## Ionisation energy of films with (100) faces: search for a target value

The search looks among 8 films with (100) faces for one with an ionisation energy of 4.717 eV, within 0.070 eV. Candidates are calculated one by one with PBE in GPAW 26.7.0. Before these calculations, all structures had been relaxed with PBEsol. Earlier calculations provide the band gap of all candidates. They are listed here.

| candidate | crystal structure | film | band gap (eV) |
|---|---|---|---|
| Ta3P3S2O13(100) | – | 10 Å, S at the surface | 1.3 |
| Ga3Bi2P(100) | Imm2 | 8.5 Å | 0.6 |
| TaPO5(100) | – | 10 Å, O at the surface | 2.3 |
| AlIn2As3(100) | I-4m2 | 8.4 Å | 1.0 |
| Ga2InAs2P(100) | I-4m2 | 8.1 Å | 0.9 |
| Te8S(100) | C2 | 7.4 Å | 0.8 |
| HfO2(100) | P4_2/nmc | 16.0 Å | 3.7 |
| Pb5TeSe4(100) | C2/m | 12.6 Å | 0.7 |

The choice among films with (100) faces is guided by earlier results. Within films with (100) faces, a larger band gap mostly comes with a higher ionisation energy.

First, Pb5TeSe4(100) is calculated: 4.360 eV. With the value too low, the next candidate is AlIn2As3(100), with a larger band gap (1.0 eV). It yields 4.988 eV. The last two results, joined by a straight line, point to a band gap of about 0.9 eV. Ga2InAs2P(100), at 0.9 eV, is the closest left and gives 4.892 eV. The target lies below this value, so Te8S(100), at a smaller band gap of 0.8 eV, is calculated next: 4.679 eV. The crystal matches the target of 4.717 eV. The search ends after four runs.